## Searching arsenic-doped crystals for a wanted change in volume per atom

The task is to find which of 8 arsenic-doped crystals has a change in volume per atom of 3.64 %, within 0.10 %. For this, the change in volume per atom of one candidate after another is calculated with HSE06, using the unnamed code.

The distance to the site's neighbours of each candidate is known from earlier calculations and is listed in the following table.

| candidate | crystal structure | defect | mean distance to neighbours (Å) |
|---|---|---|---|
| V3Ge | Pm-3n | As-doped, cell of 32 atoms | 2.6231 |
| BiFeO3 | R3c | As-doped, cell of 40 atoms | 2.1928 |
| Ru | hcp | As-doped, cell of 36 atoms | 2.6916 |
| MgTe | R3m | As-doped, cell of 42 atoms | 2.6949 |
| InGaZnO4 | R3m | As-doped, cell of 28 atoms | 2.2549 |
| Al2O3 | C2/m | As-doped, cell of 60 atoms | 2.3677 |
| HfN | rock salt | As-doped, cell of 54 atoms | 2.4655 |
| HfNi2Si2 | I4/mmm | As-doped, cell of 45 atoms | 2.3087 |

In earlier results for arsenic-doped crystals, crystals with a larger distance to the site's neighbours mostly showed a smaller change in volume per atom. Candidates are therefore picked with this trend in mind.

First, As-doped HfN is calculated, and a value of 2.52 % is found.

The value is too low. The next candidate is therefore As-doped HfNi2Si2, whose distance to the site's neighbours of 2.3087 Å is smaller, and 0.44 % is found for it.

For As-doped HfNi2Si2, the result moved away from the target rather than towards it. It can be seen that distance to the site's neighbours is not the only thing that matters. The search is therefore carried on. A smaller distance to the site's neighbours should bring the value up, so As-doped BiFeO3 is chosen, with 2.1928 Å. Its result is 3.65 %.

This crystal is therefore the one that was looked for, and the search is complete.